Calculations with PBEsol in VASP are used to track down the biaxial strain in the (100) plane at which the mean nearest-neighbour distance of YSc2AlN4 (C2) comes to 2.1661 Å, allowing a margin of 0.0020 Å. Runs are available at -1.5, -0.75, 0, +0.75 and +1.5 % and at no other settings.

Starting at −1.5 %, the calculation returns 2.1376 Å. It is known that stretching a crystal usually moves its atoms apart. Since the value found so far is too low, the search shifts accordingly to −0.75 %, where the result is 2.1454 Å. A straight line through the last two runs reaches the target at about +1.24 %. The nearest available setting is +1.5 %, which gives 2.1689 Å. The target lies between the results at −0.75 % and +1.5 %, so the next run is made at +0.75 %, which falls between the two. It gives 2.1611 Å. Settings +0.75 % and +1.5 % sit next to each other in the available range, and the target of 2.1661 Å falls between their results. Neither is close enough to count, however. The best that can be offered is +1.5 %, which gives 2.1689 Å, together with a linear estimate of about +1.23 % for where the target would be reached.

Here is the full set of runs, in the order in which they were performed.

```
strain (%)  mean nearest-neighbour distance (Å)
−1.5                                     2.1376
−0.75                                    2.1454
1.5                                      2.1689
0.75                                     2.1611
```